## Searching among crystals of space group P2_13 for a prescribed density

Which of 11 crystals of space group P2_13 has a density of 3.2 g/cm³, within 0.2 g/cm³? We calculate the density one candidate at a time with PBE in VASP. The following table gives the known mean atomic mass of every candidate.

```
candidate,mean atomic mass (u)
Sn,118.71
NiSi,43.39
MoS,64.00
HfBr,129.20
P,30.97
MoSb,108.86
Zn,65.38
CoSi,43.51
ZnAu,131.18
InSe,96.90
MgPt,109.69
```

The choice of the next candidate follows a trend seen in earlier results for crystals of space group P2_13: a higher mean atomic mass mostly accompanies a higher density. We start with NiSi, which gives 6.2 g/cm³. To lower the result, the search moves to a lower mean atomic mass with P (30.97 u), which gives 3.1 g/cm³. After two runs, P satisfies the target with a value of 3.1 g/cm³.